Screening crystals that contain boron for a chosen Young's modulus

To find the crystal among 13 crystals that contain boron whose Young's modulus is 199.1 GPa, within 10.0 GPa, the candidates were calculated one by one with GPAW 26.7.0 at the LDA level.

The table below gives the volume per atom for each candidate, taken from earlier calculations.

| candidate | structure | volume per atom (Å³) |
|---|---|---|
| LuBSe3 | R-3c | 22.85 |
| B2PN | R3m | 8.52 |
| B2PN | P3m1 | 8.51 |
| GaCu2BSe4 | I-4 | 18.48 |
| CaB6 | Pm-3m | 9.77 |
| GaB2SbAs2 | I-4m2 | 17.49 |
| LaB6 | Pm-3m | 9.83 |
| MgB2 | P6/mmm | 9.19 |
| In2BAsP2 | I-4m2 | 20.25 |
| Ti2AlB6 | R-3m | 8.17 |
| GaBP2 | P-4m2 | 15.37 |
| AlGaBAs3 | P3m1 | 19.30 |
| BP | P6_3/mmc | 15.40 |

Among crystals that contain boron, previous results suggest that when the volume per atom is larger, the Young's modulus is mostly lower, so this relation was used to select candidates. Starting with B2PN (P3m1), the Young's modulus comes out as 461.0 GPa. Because the last result is too high, GaCu2BSe4 was taken next, as its volume per atom of 18.48 Å³ is larger, and the calculation gives 107.9 GPa. According to a straight line through the last two results, a volume per atom of about 15.90 Å³ should meet the target. The closest of the remaining crystals is BP, with 15.40 Å³, which gives 120.0 GPa. Because the last result is too low, GaBP2 was taken next, as its volume per atom of 15.37 Å³ is smaller, and the calculation gives 205.3 GPa. As this falls within the allowed deviation from 199.1 GPa, this crystal is the one that was sought, and the search stopped here.